We want the share of Cd replaced by Mg at which Cd3Se2S (Cmc2_1) has a lattice parameter c of 6.891 Å, to within 0.010 Å, and we find it with r2SCAN calculations in VASP 6.6.1. Results can be obtained for 0, 33.3, 66.7, 83.3 and 100 % and nothing in between.

To begin with, a run at 66.7 % gives 6.805 Å.
It is too low so far, but one run alone cannot tell us which way to move. A second run at 83.3 % gives 6.745 Å.
The last two runs, joined by a straight line, reach the target at roughly 43 %. So the next run is at 33.3 %, the nearest setting available, giving 6.897 Å.
So 33.3 % is the answer, giving 6.897 Å against a target of 6.891 Å. It took three runs in all.